For W2MoS6 (P3m1), the biaxial strain in the (0001) plane is sought at which the density equals 6.66 g/cm³ to within 0.03 g/cm³. The density is calculated with rVV10 using the unnamed code. Calculations could be carried out only at the following settings: -3, -1.5, 0, +1.5 and +3 %.

The first run, at -3 %, gave 6.81 g/cm³. It is known that stretching a crystal usually lowers its density. As the present value is too high, the search moved to -1.5 %, which gave 6.67 g/cm³. This result falls within the accepted tolerance around the target of 6.66 g/cm³. No further setting was tested.